Target: a volume per atom of 22.63 Å³ for Ge (diamond), within 0.05 Å³, reached by adjusting the biaxial strain in the (110) plane. Method: Tersoff, in LAMMPS. The possible settings for a run are limited to -3, -2, -1 and 0 %, so the answer has to be found among these values.

We begin at -3 %, which yields 21.58 Å³. So far the result is too low. It is known that stretching a crystal usually gives it more volume. The search therefore continues with -2 %, and the calculation returns 21.92 Å³. Assuming a straight-line dependence through the last two runs, the target would be met at about +0.1 %. At 0 %, the nearest available setting, the result is 22.63 Å³. This value satisfies the tolerance, so the protocol stops at this point.